**Finding the biaxial strain in the (001) plane that gives BP (zinc blende) a chosen bulk modulus**

At which biaxial strain in the (001) plane does the bulk modulus of BP (zinc blende) reach 156.65 GPa, within 3.00 GPa? Calculations with PBEsol in Quantum ESPRESSO 7.5 answer this. Runs can be made at -3, -1.5, 0, +1.5 and +3 % only.

At 0 %, the first result is 169.34 GPa. The result is too high. A second run at -1.5 % shows the direction. It gives 184.60 GPa. A linear estimate from the last two runs puts the target near +1.2 %. The closest setting is +1.5 %, which gives 155.15 GPa. This is within the tolerance, and the search ended.